Which biaxial strain in the (001) plane brings the mean nearest-neighbour distance of AlGaAg2Se4 (I-4) to 2.473 Å, give or take 0.001 Å? The answer comes from r2SCAN calculations in VASP. The data set covers -1.6, -0.8, 0, +0.8 and +1.6 % and no intermediate settings.

Starting at +0.8 % gives a value of 2.469 Å.

So far the result is too low, and stretching a crystal usually moves its atoms apart. This points to +1.6 % as the next setting. It gives 2.472 Å.

Since this lies within the tolerance of the target, no further runs are needed.